The biaxial strain in the (010) plane required for MoB (Cmcm) to have a volume per atom of 10.51 Å³, within a tolerance of 0.01 Å³, is found through a series of LAK calculations in VASP 6.6.1. Calculations are available only at the settings -0.5, 0, +0.5 and +1 %.

A first calculation at +0.5 % yields 10.64 Å³. It is known that stretching a crystal usually gives it more volume. As the result so far is too high, the search moves to 0 %, where the value is 10.57 Å³. Following a straight line through the two latest results leads to about -0.43 %. The nearest setting, -0.5 %, produces 10.51 Å³. This is within the tolerance, and the search ends after three runs.